## Target density for PtSi2SnC2 (Imm2): search over strain along [100] under uniaxial stress

Using UPET with PET-OMat-S, we vary the strain along [100] under uniaxial stress for PtSi2SnC2 (Imm2) until its density comes to 7.53 g/cm³, within 0.01 g/cm³. Calculations can be done at -1, 0, +1 and +2 % only, which sets the resolution of the answer.

At 0 %, the first result is 7.58 g/cm³. The current result is too high, and stretching a crystal usually lowers its density. The search accordingly continues with +1 % and obtains 7.53 g/cm³. That meets the target of 7.53 g/cm³ within the tolerance. The search ends after two runs.